Aim: the share of Mg replaced by Cd that brings the density of Mg3As2 (Pn-3m) to 3.513 g/cm³, within 0.100 g/cm³. Method: r2SCAN+D4 in the unnamed code. I can run the calculations only at the following settings: 0, 16.7, 50, 83.3 and 100 %.

I start at 83.3 %. The result is 5.844 g/cm³.

The value is too high, but I do not yet know the direction. At 100 %, I obtain 6.309 g/cm³.

That was the wrong direction. Next I take 16.7 %, on the other side, with a result of 3.771 g/cm³.

Moving in the same direction, I run next at 0 % and obtain 3.193 g/cm³.

The search ends without a match. Neighbouring settings 0 % and 16.7 % bracket the target of 3.513 g/cm³, yet both results stay outside the tolerance. I record 16.7 % as the closest, with 3.771 g/cm³, and note that linear interpolation puts the target at about 9 %.